My question here is simple: what share of Pd replaced by Cu brings the density of Pd (fcc) to 12.17 g/cm³, give or take 0.10 g/cm³? To find out, I ran PBEsol calculations in VASP 6.6.1. The settings available to me were limited to 0, 25, 50, 75 and 100 %.

The first calculation, at 100 %, comes out at 9.30 g/cm³.

Because I had started at an extreme setting and fallen short, there was only one direction left to go. I moved to 75 % and obtained 10.09 g/cm³.

A straight line through the last two runs reaches the target at about 9 %. The nearest setting available is 0 %, and it gives 12.17 g/cm³.

This is within the tolerance, so the search is over.

For completeness, here are all the runs described above, in the order I made them.

```
share replaced (%)  density (g/cm³)
100                            9.30
75                            10.09
0                             12.17
```